## Matching a required Young's modulus within a set of crystals of space group P3m1 that contain nitrogen

We now seek, among 10 crystals of space group P3m1 that contain nitrogen, a crystal with a Young's modulus of 116.19 GPa, allowing 10.00 GPa. The Young's modulus is obtained with MACE-MPA-0 in MACE for one candidate after another.

The table below lists the formation energy of each candidate, as known from earlier calculations.

| candidate | formation energy (eV/atom) |
|---|---|
| InBAsN | -0.0356 |
| TaSiN2 | -0.7257 |
| GaBSbN | 0.0616 |
| TaCr4CN4 | -0.4095 |
| In3AsPN | 0.0064 |
| TaAlN2 | -0.9758 |
| Al2Ga6As7N | -0.3184 |
| Ga2AsN | -0.1431 |
| Al3GaPN3 | -0.9694 |
| HfTiN2 | -1.7874 |

In earlier results for crystals of space group P3m1 that contain nitrogen, the crystals whose formation energy is higher mostly have a Young's modulus that is lower. This trend guides the choice.

For InBAsN, the first candidate, the calculation gives a Young's modulus of 70.37 GPa.

The result lies below the target. We therefore turn to a crystal with a lower formation energy, namely Al2Ga6As7N (-0.3184 eV/atom), and obtain 74.36 GPa.

Since the value is too low, the next candidate is TaCr4CN4, with a lower formation energy of -0.4095 eV/atom. Its result is 311.67 GPa.

After three runs, the search stops here with nothing found. Read together with the rule that guided the choice of candidates, the results place the formation energy of the wanted crystal between -0.4095 eV/atom and -0.3184 eV/atom. No candidate that remains untried has a formation energy in that interval, and the nearest value obtained was 74.36 GPa, for Al2Ga6As7N.